Objective: identify which of 13 crystals that contain sulfur has a Young's modulus of 77 GPa, within 2 GPa. The Young's modulus is calculated with SevenNet-l3i5+D3(BJ) in SevenNet, one candidate at a time.

Known formation energies of the candidates, from earlier calculations, are as follows.

```
candidate    structure  formation energy (eV/atom)
Hf3TiS8           P2/m                      −1.620
Sn4SeS7             Pm                      −0.514
Zn2AlAgS2O2       Fmm2                      −1.168
BiSb3Te4S2          Cm                      −0.258
Ge3SnSe4S4          P1                      −0.317
ZnS             P6_3mc                      −0.875
Na3LiS4          P-3m1                      −0.963
LuNbS6              Pm                      −1.128
MgHgS2            P3m1                      −0.834
Zr2SeS3           P3m1                      −1.544
Bi4SeS5             Pm                      −0.464
Ga6SeS5             Cm                      −0.700
GaIn3Se3S           Pm                      −0.522
```

The choice of candidate follows a trend seen in earlier results for crystals that contain sulfur. There, a higher formation energy mostly comes with a lower Young's modulus.

Zr2SeS3 is calculated first. Its Young's modulus is 54 GPa. To raise the value, a crystal with a lower formation energy is taken: Hf3TiS8, at −1.620 eV/atom. Its result is 75 GPa. Result accepted: Hf3TiS8, with 75 GPa. This meets the target of 77 GPa after two runs.